At which pressure does the lattice parameter c of Ni6Ge2P (P-62m) reach 3.1076 Å, within 0.0010 Å? Calculations with LDA in SIESTA answer this. No setting other than 0, 2, 4 and 6 GPa can be run.

The run at 0 GPa comes first and gives 3.1167 Å.

With the value too high and given that pressure usually shortens the lattice parameters, the search continues at 2 GPa: 3.1070 Å.

The result is within tolerance, which ends the search after two runs.